### Band gap screening across crystals that contain aluminium

The task is to find which of 14 crystals that contain aluminium has a band gap of 1.773 eV, within 0.090 eV. Single-candidate runs with r2SCAN in VASP 6.6.1 are used.

For each candidate, the mean nearest-neighbour distance from earlier calculations is as follows.

<table>
<tr><th>candidate</th><th>structure</th><th>mean nearest-neighbour distance (Å)</th></tr>
<tr><td>NbAlN2</td><td>R-3m</td><td>2.07</td></tr>
<tr><td>Al2BP3</td><td>Imm2</td><td>2.12</td></tr>
<tr><td>Al4NiPt2Ir</td><td>Cmmm</td><td>2.55</td></tr>
<tr><td>ScAlCd4O7</td><td>P6_3/mmc</td><td>2.08</td></tr>
<tr><td>AlH3</td><td>R-3c</td><td>1.71</td></tr>
<tr><td>NbAlPb2O6</td><td>Amm2</td><td>2.04</td></tr>
<tr><td>AlIn2N3</td><td>Cc</td><td>1.98</td></tr>
<tr><td>Al4Co2Pt</td><td>Cm</td><td>2.48</td></tr>
<tr><td>Ti2TaAlW4</td><td>P4/mmm</td><td>2.75</td></tr>
<tr><td>Hf2AlPt</td><td>Pmmm</td><td>2.88</td></tr>
<tr><td>AlGa2N3</td><td>P-3m1</td><td>2.07</td></tr>
<tr><td>Al3GaIn4N8</td><td>P3m1</td><td>1.97</td></tr>
<tr><td>ScAl2InS6</td><td>Cm</td><td>2.36</td></tr>
<tr><td>Al3GaIn2SbAs5</td><td>Cm</td><td>2.50</td></tr>
</table>

For crystals that contain aluminium, earlier results indicate that the band gap is mostly smaller when the mean nearest-neighbour distance is larger. This is used to select candidates.

Starting with AlGa2N3 gives 2.257 eV. The value is above the target. The next candidate, ScAl2InS6, has a larger mean nearest-neighbour distance (2.36 Å) and gives 1.783 eV. This meets the target within the tolerance, and the search among the crystals ends here.